Calculations with r2SCAN+D3(BJ)-ATM in the unnamed code are used to find the pressure at which TiNb4CN4 (R3m) has a lattice parameter a of 3.0823 Å. A deviation of up to 0.0010 Å is accepted. The available settings are 0, 2.5, 5 and 7.5 GPa, and no others can be run.

The search starts at 0 GPa. The result is 3.0901 Å. The current result is too high, and pressure usually shortens the lattice parameters. The search therefore continues with 5 GPa, which gives 3.0744 Å. By a linear estimate from the last two runs, the target lies at about 2.5 GPa. The next run uses the nearest setting, 2.5 GPa, and gives 3.0820 Å. That lies within the tolerance around the target of 3.0823 Å. The search stops here.